## Targeting a prescribed mean nearest-neighbour distance of Hf2SnPbO6 (Amm2) via the biaxial strain in the (010) plane

Objective: the biaxial strain in the (010) plane at which Hf2SnPbO6 (Amm2) has a mean nearest-neighbour distance of 2.0632 Å, to within 0.0008 Å. Method: LDA as implemented in VASP. Calculations are available only at the following settings: -1, 0, +1 and +2 %.

The first run, at 0 %, gives 2.0573 Å. The result so far is too low. Given that stretching a crystal usually moves its atoms apart, +2 % is chosen next and yields 2.0675 Å. From a straight line through the last two runs, the target lies at about +1.2 %. The run at +1 %, the closest available setting, gives 2.0627 Å. This agrees with the target within the tolerance. The search ends after three runs.